Here we look for a crystal among 11 crystals of space group C2/m with a mean nearest-neighbour distance of 2.3293 Å, within 0.0400 Å, calculating the mean nearest-neighbour distance with PET-OMat-S+D3(BJ) in UPET candidate by candidate. Below is the mean atomic mass of each candidate, known beforehand.

```
candidate   mean atomic mass (u)
As2S3                      49.20
LuAlO3                     49.99
RuC3Br2O3                  38.32
Li3Al2GaO6                 20.04
Ca2Ti2MnO8                 27.60
Y2Si2O7                    31.45
InTe                      121.21
Mg5ZnO6                    23.57
NiPS3                      37.17
RbKLa2S4                   66.33
ZrHf3S8                    73.60
```

Among crystals of space group C2/m, a higher mean atomic mass has mostly gone with a larger mean nearest-neighbour distance in earlier results. That is a useful guide for picking the next candidate.

A first calculation for Y2Si2O7 yields a mean nearest-neighbour distance of 1.7484 Å. That is below the target. Next comes RbKLa2S4, with a higher mean atomic mass of 66.33 u, and it gives 2.9817 Å. Drawing a straight line through the two latest results, the target should lie near a mean atomic mass of 47.88 u. The closest remaining candidate is As2S3 (49.20 u), which yields 2.3569 Å. So this is the crystal in question, and the search stops after three runs.